### Selecting from crystals that contain strontium by formation energy

Which of 10 crystals that contain strontium has a formation energy of −0.925 eV/atom? A deviation of up to 0.070 eV/atom is accepted. The formation energy is computed with PBEsol in Quantum ESPRESSO, for one crystal after another.

Earlier calculations provide the starting data. The table lists the volume per atom for each candidate.

| candidate | structure | volume per atom (Å³) |
|---|---|---|
| Sr4TiRuO8 | Cmmm | 13.419 |
| Sr2MoO4 | I4/mmm | 13.733 |
| BaSrPb2S6 | I-42m | 27.796 |
| Sr2ZrSnO6 | Pmm2 | 13.756 |
| SrCaPb2O6 | P4/mmm | 14.891 |
| SrTi2PbO6 | I4mm | 12.094 |
| Sr4SeO3 | Pm-3m | 20.778 |
| BaSrMg4Sb4 | C2/m | 30.659 |
| SrWS4 | I4_1/a | 25.251 |
| Sr2HgPdO4 | P4/mmm | 17.758 |

In earlier results for crystals that contain strontium, the volume per atom and the formation energy mostly rise together. Candidates with a larger volume per atom are therefore expected to have a higher formation energy. This guides the choice. The search begins with Sr2MoO4, which gives a formation energy of −2.608 eV/atom. The value falls short of the target. A crystal with a larger volume per atom is chosen next: BaSrPb2S6, at 27.796 Å³. It gives −0.962 eV/atom. The sought crystal has been found. No further candidates are checked.